Which strain along [11-20] under uniaxial stress gives ZnHgS2 (P3m1) a uniaxial stress of 0.6 GPa within 0.1 GPa? Runs with PBEsol in SIESTA 5.4.2 answer this. Runs are possible only at -3, -1.5, +1.5 and +3 %.

The first run, at -3 %, gives -1.3 GPa. The result is too low, and more stretching needs more tensile stress. The search therefore continues with -1.5 %, giving -0.6 GPa. The last two runs, joined by a straight line, put the target near +1.1 %. At +1.5 %, the closest setting available: 0.6 GPa. That matches 0.6 GPa within tolerance, and the search stops here, after three runs.

The table lists every run in the order performed.

```
strain (%)  uniaxial stress (GPa)
-3                           -1.3
-1.5                         -0.6
1.5                           0.6
```